The volume per atom of TiAl3CuPt (Amm2) as a function of pressure, and where it meets the target

At what pressure does the volume per atom of TiAl3CuPt (Amm2) come to 14.147 Å³, within 0.030 Å³? Calculations with PBEsol in SIESTA will settle this. We should keep in mind that runs can only be made at the following settings: 0, 1.5, 3 and 6 GPa.

Starting at 0 GPa, we find 14.422 Å³. The value so far is too high. Since pressure lowers the volume per atom, the next setting should lie on the side this indicates, and so we take 1.5 GPa, which gives 14.275 Å³.

A linear estimate from the last two runs puts the target at roughly 2.8 GPa. The nearest setting is 3 GPa, which gives 14.138 Å³. With this the target of 14.147 Å³ is reached within the tolerance, and the search ends after three runs.